**Target lattice parameter b of Sn4Se7S (C2) and the corresponding share of Sn replaced by Si**

A lattice parameter b of 6.055 Å, within 0.010 Å, was sought for Sn4Se7S (C2) by varying the share of Sn replaced by Si. All runs were performed with r2SCAN in VASP. No settings other than 0, 25, 50, 75 and 100 % can be used in the calculations.

Initially, a value of 6.094 Å was obtained at 0 %. With the first run placed at the end of the range and its value found to be too high, the settings on one side were excluded. The calculation at 25 % followed and gave 6.061 Å. The target of 6.055 Å was thus met within the tolerance, and no further runs were made.